### Setting the volume per atom of LiCoO2 (P6_3mc) by means of biaxial strain in the (0001) plane

The task is to find the biaxial strain in the (0001) plane at which the volume per atom of LiCoO2 (P6_3mc) reaches 7.88 Å³, within 0.01 Å³. Calculations with PBEsol in VASP answer this. Calculations are available only at -2.25, -1.5, -0.75 and 0 %.

The starting point is -2.25 %. There the value is 7.71 Å³. A result that is too low calls for a change of setting. The change is chosen because stretching a crystal usually gives it more volume. -0.75 % is taken next. It yields 7.88 Å³. This is within the tolerance. The search ends here.